Using MACE with MACE-MPA-0, we search for the pressure at which ZrRuSi (P-62m) reaches a lattice parameter c of 3.6584 Å, within 0.0040 Å. Calculations are available only at the following settings: 0, 3, 6 and 12 GPa.

A first run at 6 GPa yields 3.6155 Å. The value so far is too low. Since pressure usually shortens the lattice parameters, the next setting should lie on the side this indicates, so we try 3 GPa. It gives 3.6346 Å.

If we draw a straight line through the last two results, it meets the target near -0.7 GPa. We run at 0 GPa, the closest setting available, and obtain 3.6578 Å. This meets the target. At 0 GPa the value is 3.6578 Å, and the search took three runs.

The following table gathers every run from this section, in the order in which it was performed.

| pressure (GPa) | c (Å) |
|---|---|
| 6 | 3.6155 |
| 3 | 3.6346 |
| 0 | 3.6578 |